For WSnO5 (Pm), the pressure is to be found at which the lattice parameter b equals 3.717 Å to within 0.005 Å. The question is answered by calculations with PBEsol, using VASP. No settings other than 0, 5, 10 and 15 GPa were considered in the calculations.

First, a run at 0 GPa is performed, giving 3.778 Å.

The next run used 5 GPa, which gave 3.740 Å. This setting was chosen on the side indicated by physics, since pressure usually shortens the lattice parameters and the preceding value was too high.

The last two runs, joined by a straight line, place the target at about 8.0 GPa. At 10 GPa, the nearest setting available, 3.718 Å is obtained.

The deviation from the target is within the tolerance. The search was therefore closed.

The runs are summarized in the following table in the order in which they were made.

| pressure (GPa) | b (Å) |
|---|---|
| 0 | 3.778 |
| 5 | 3.740 |
| 10 | 3.718 |